The target is an ionisation energy of 7.7 eV, within 0.1 eV, among 11 films with (110) faces. Each candidate is calculated separately with WC in SIESTA 5.4.2. Known values of mean nearest-neighbour distance from earlier calculations:

```
candidate     crystal structure    film  mean nearest-neighbour distance (Å)
K2IBr(110)               P4/mmm   5.9 Å                               3.3647
GaAs(110)           zinc blende   8.0 Å                               2.4572
TlCuSe2(110)              I-42d   4.1 Å                               2.4323
LiAgF2(110)              Pmn2_1   8.5 Å                               1.9386
NbBO4(110)             I4_1/amd   4.4 Å                               1.5875
BaSrO2(110)              P4/mmm  10.9 Å                               2.5250
LiZnP(110)         half-Heusler   6.1 Å                               2.4343
CuInS2(110)               I-42d   7.9 Å                               2.3064
SnS2(110)                 I-42d  11.7 Å                               2.3941
InBi(110)           zinc blende  12.1 Å                               2.9158
SnS(110)                   Pnma   7.5 Å                               2.6452
```

Among films with (110) faces, a larger mean nearest-neighbour distance mostly goes with lower values of ionisation energy, according to earlier results. The search uses this. Calculated first, SnS(110) gives 5.1 eV. The value is too low, so LiAgF2(110) is tried next for its smaller mean nearest-neighbour distance of 1.9386 Å. It gives 6.4 eV. Too low. Moving to a smaller mean nearest-neighbour distance, the next candidate is NbBO4(110) (1.5875 Å), which yields 7.7 eV. That meets the target of 7.7 eV, and the search stops after three runs.